For TiS2 (CdI2 type), the pressure is varied until the volume per atom is 16.17 Å³ within 0.20 Å³. Each run is a PBEsol calculation in the unnamed code. Calculations are available at -2, -1, 0, 2.1, 4.5, 9, 15, 22.5 and 30 GPa and at no other settings.

Run one is at 22.5 GPa and gives 13.48 Å³. Pressure lowers the volume per atom. With the current value too low, that points to 4.5 GPa, which gives 15.72 Å³. Following a straight line through the last two runs, about 0.9 GPa should hit the target. At 0 GPa, the nearest setting available, the result is 16.77 Å³. By a straight line through the last two points, the target lies at about 2.6 GPa. The run at 2.1 GPa, the closest setting available, gives 16.22 Å³. Target reached within the tolerance after four runs, so no further runs are needed.